This section looks for the volume per atom at which the pressure of Ge (fcc) is -5.4 GPa, within 0.6 GPa. All runs use revPBE in VASP. Calculations can be carried out only at the following settings: 18.332, 18.48, 19.129, 21.52 and 22.317 Å³.

Starting at 21.52 Å³, the result is -3.7 GPa. Physically, a smaller volume means a higher pressure. The value so far being too high, the next run uses 22.317 Å³ and produces -5.1 GPa. Here the result falls within the tolerance, which concludes the search.